The aim of this part of the work was to locate the pressure for which the volume per atom of CuAu (P4/mmm) equals 14.13 Å³ within a tolerance of 0.07 Å³. The calculations were carried out with r2SCAN in the unnamed plane-wave code. Since runs are possible only at 0, 5, 10 and 20 GPa, the answer is restricted to these values.

Starting at 0 GPa, we obtain 14.53 Å³. It is known that pressure lowers the volume per atom. As the current result was too high, this pointed to 5 GPa as the next setting, and the run there gave 14.11 Å³. This value lies within the tolerance, so the search was complete after two runs.